The pressure at which CaC2 (I4/mmm) attains a specified minimum direct gap

This brief records a search for the pressure that brings the minimum direct gap of CaC2 (I4/mmm) to 3.67 eV, to within 0.03 eV, using HSE06@PBE as implemented in GPAW. Prior to these calculations, all structures were relaxed using PBEsol. Only the settings 0, 5, 10 and 15 GPa are accessible to the calculations.

The search begins at 10 GPa, which gives 3.25 eV. This is too low. As a single run does not show which direction to take, a second run is made at 5 GPa. It gives 3.43 eV. From the last two runs, a linear estimate puts the target at approximately -1.7 GPa. The nearest setting that can be used is 0 GPa, which gives 3.66 eV. This meets the target within the tolerance. The search concludes after three runs.

All runs are summarised in the following table in chronological order.

```
pressure (GPa)  minimum direct gap (eV)
10                                 3.25
5                                  3.43
0                                  3.66
```